### How to pick, from films with (010) faces that contain copper, a crystal with a given surface energy

Suppose we need a crystal with a surface energy of 1.854 J/m², within 0.050 J/m², and we have 14 films with (010) faces that contain copper to choose from. The surface energy is calculated with EAM in LAMMPS, one candidate at a time.

The mean nearest-neighbour distance of each candidate is already known from earlier calculations, and the table below lists it.

\begin{tabular}{lrrr}
\hline
candidate & crystal structure & film & mean nearest-neighbour distance (Å) \\
\hline
Al2Cu(010) & Cmcm & 11.7 Å & 2.630 \\
CoCuAg2(010) & C2/m & 8.0 Å & 2.586 \\
TiCu2Mo(010) & Pmn2\_1 & 9.6 Å & 2.578 \\
NiCu2(010) & Immm & 10.6 Å & 2.505 \\
Co3NiCu(010) & Imm2 & 7.1 Å & 2.487 \\
Al3Cu(010) & C2/m & 6.9 Å & 2.611 \\
NiCu5(010) & C2/m & 15.1 Å & 2.531 \\
Co9Cu(010) & Amm2 & 6.3 Å & 2.471 \\
CoNiCu(010) & Imm2 & 3.6 Å & 2.489 \\
CoCu5Pt(010) & Cm & 6.5 Å & 2.498 \\
AlCu3(010) & P2\_1/m & 6.7 Å & 2.523 \\
CuAu(010) & C2/m & 9.6 Å & 2.633 \\
Cu3AgPt2(010) & Amm2 & 5.5 Å & 2.539 \\
NiCu3(010) & C2/m & 5.0 Å & 2.497 \\
\hline
\end{tabular}

We can let earlier results guide the search. Among films with (010) faces that contain copper, those with a larger mean nearest-neighbour distance have mostly shown a lower surface energy.

For Al3Cu(010), the first candidate, the result is 1.236 J/m².

The result is too low. Following our rule, we turn to Cu3AgPt2(010), which has a smaller mean nearest-neighbour distance of 2.539 Å, and obtain 1.838 J/m².

Since this result falls within the tolerance, we have found the crystal that matches 1.854 J/m², after two runs.